The goal is the pressure that brings the lattice parameter a of H2C6S2I2O (P-1) to 6.582 Å, within 0.020 Å. We calculate with HSE06+D3(BJ) in the unnamed plane-wave code. For this question, the data set offers runs at 0, 1.5, 3 and 4.5 GPa and nowhere else.

A first run at 0 GPa returns 6.929 Å. So far the result is too high. Because pressure usually shortens the lattice parameters, the next run uses 3 GPa and obtains 6.570 Å. This lies within the tolerance, so the search stops.